Which of 11 crystals of three elements has an effective electron mass of 0.67 mₑ, within 0.02 mₑ? We answer this by calculating candidates one by one with r2SCAN in the unnamed code. Earlier calculations provide the band gap of each candidate, and we list these values here.

```
candidate,band gap (eV)
SrZrO3 (I4/mcm),4.2
LiBiO3 (R-3c),1.0
GaIn5P6 (P31m),1.2
ZnGeAs2 (I-42d),0.6
In2Sn3O6 (I4/mmm),0.4
Mg2BrCl3 (P-6m2),3.6
SiGe3O8 (C2),4.6
LiBS2 (I-42d),2.8
Na2WO4 (Cmcm),5.2
Al2MoO6 (P4_2/mnm),1.2
Pb2TeSe (P4/mmm),0.4
```

Since earlier results for crystals of three elements show that a larger band gap mostly goes with a larger effective electron mass, this trend serves as a guide in the search. We begin with ZnGeAs2, which gives 0.04 mₑ. Since the result is too low, we move to SiGe3O8, whose band gap of 4.6 eV is larger. Its result is 0.49 mₑ. Being below the target, this points to a larger band gap, so we try Na2WO4 at 5.2 eV. It yields 0.67 mₑ. This is the crystal we wanted, and the search ended after three runs.